Setting the mean nearest-neighbour distance of ZrSnPb2O6 (P4mm) with the biaxial strain in the (110) plane: a worked example

Which biaxial strain in the (110) plane gives ZrSnPb2O6 (P4mm) a mean nearest-neighbour distance of 2.1504 Å? We accept any result within 0.0005 Å. To find out, we run PET-MAD-S 1.6 calculations in UPET 0.3.1. Keep in mind that only a few settings are available. They are -1, -0.5, 0, +0.5 and +1 %.

Let us start with 0 %. The result is 2.1455 Å. The current value is too low. Here the physics helps, since stretching a crystal usually moves its atoms apart. The next setting is therefore +0.5 %. It gives 2.1479 Å. From the last two runs, a linear estimate gives about +1.02 %. The nearest available setting is +1 %. It yields 2.1502 Å. The result is close enough to the target of 2.1504 Å. We can stop the search now.